## Finding the strain along [0001] under uniaxial stress at which CdHgS2 (P3m1) reaches a wanted density

Here I determine the strain along [0001] under uniaxial stress at which CdHgS2 (P3m1) reaches a density of 6.053 g/cm³, within 0.004 g/cm³, by calculation with PET-MAD-S 1.6 in UPET 0.3.1. The settings available to me are -2, -1, 0, +1 and +2 %, and nothing in between.

At -1 % I obtain 6.095 g/cm³. 0 % is the next setting I try, because the value is too high and stretching a crystal usually lowers its density. It yields 6.074 g/cm³. A straight line through the last two runs reaches the target at about +1.0 %. The nearest available setting is +1 %, which gives 6.053 g/cm³. With this I have met the target of 6.053 g/cm³ after three runs.

Here is the full list of runs, kept in the order I ran them.

```json
[
  {"strain (%)": -1, "density (g/cm³)": 6.095},
  {"strain (%)": 0, "density (g/cm³)": 6.074},
  {"strain (%)": 1, "density (g/cm³)": 6.053}
]
```